**Matching the change in volume per atom of Be (hcp) to a goal through the pressure**

The question here is at which pressure the change in volume per atom of Be (hcp) reaches −3.4 %, within 0.2 %. We answer it with PBEsol calculations in VASP 6.6.1. The available settings are limited to 1.5, 3, 4.5 and 6 GPa.

At 3 GPa, the first calculation yields −2.3 %. That is too high, and a single run doesn't tell us which way to go, so a second run is made at 6 GPa. It gives −4.4 %. Drawing a straight line through the last two results, we expect the target near 4.6 GPa. We take the closest available setting, 4.5 GPa, and get −3.4 %. The result is close enough to the target, so we are done after three runs.